Exercise: at which biaxial strain in the (110) plane does the in-plane stress of Si (diamond) reach −7.52 GPa, within 0.70 GPa? Calculations with r2SCAN in VASP 6.6.1 answer this. Runs are possible only at -3, -1.5, +1.5 and +3 %.

We begin at +1.5 % and obtain 3.22 GPa. So far the result is too high, and more stretching needs more tensile stress. This points to −1.5 %, which gives −3.44 GPa.

The last two runs, joined by a straight line, meet the target at about −3.3 %. At −3 %, the nearest setting, the result is −7.04 GPa. This is within the tolerance, and the search stops here, after three runs.

The following table summarizes every run described above, in order.

```
strain (%),in-plane stress (GPa)
1.5,3.22
-1.5,-3.44
-3,-7.04
```